### Finding the thickness of a film with (10-10) faces that gives InP (wurtzite) a target band gap

Runs with PBE in CP2K are used to find the thickness of a film with (10-10) faces at which the band gap of InP (wurtzite) equals 1.178 eV within 0.040 eV. Calculations are available only at the following settings: 3.6, 7.2, 10.8 and 14.4 Å.

Starting at 14.4 Å, the run gives 0.828 eV.

Starting at an extreme setting gave a value below the target. The remaining candidates therefore all lie on one side, and 10.8 Å is tried next. The result is 0.957 eV.

The last step did not go far enough. At 7.2 Å the result is 1.175 eV.

Here the result meets the tolerance, and the search ends.